I search 12 crystals that contain lanthanum for a density of 6.3 g/cm³, within 0.1 g/cm³. Each candidate gets its own PET-OMat-S calculation in UPET 0.3.1. I start from the known mean atomic mass of the candidates, listed here.

| candidate | structure | mean atomic mass (u) |
|---|---|---|
| LaZnTlMoO6 | F-43m | 60 |
| LaY3O6 | Cm | 50 |
| La2ScInO6 | P4/mmm | 53 |
| La2Zn6Ge3 | P-62m | 81 |
| LaIn5Rh | P4/mmm | 117 |
| La5Pb3Cl | P6_3/mcm | 150 |
| LaScAl2N4 | R-3m | 37 |
| La3Ir2 | R-3 | 160 |
| LaNi2Si | R-3m | 71 |
| LaCoCuGe2 | I-4m2 | 81 |
| LaCrGe3 | P6_3/mmc | 82 |
| LaYCo6Sn4 | P6/mmm | 88 |

Earlier results for crystals that contain lanthanum show that those with a higher mean atomic mass mostly have a higher density, and I use that to guide the choice.

For La5Pb3Cl, the first candidate, the density comes out at 7.8 g/cm³. Too high, so I move to a lower mean atomic mass. LaIn5Rh has 117 u and comes out at 7.8 g/cm³. Since the result lies above the target, I pick LaNi2Si, whose mean atomic mass is lower at 71 u. It gives 6.7 g/cm³. A straight line through the last two results puts the target at a mean atomic mass of about 54 u. Of the crystals left, La2ScInO6 comes nearest (53 u), and it gives 6.3 g/cm³. That is within the tolerance, so this is the crystal the search was for.